The following question is considered: at which biaxial strain in its plane is an ionisation energy of 5.86 eV obtained for Ga3TeSeS (single layer), within 0.01 eV? It is answered by calculations with r2SCAN in GPAW. The settings open to calculation are restricted to 0, +0.75, +1.5 and +3 %.

A first calculation is made at 0 %, giving 5.90 eV.

The first run was made at the outermost setting available, and the value it gave lies above the target. Only settings on one side therefore remain, and the next run is made at +1.5 %, which gives 5.86 eV. The tolerance is thereby met, and no further runs are needed.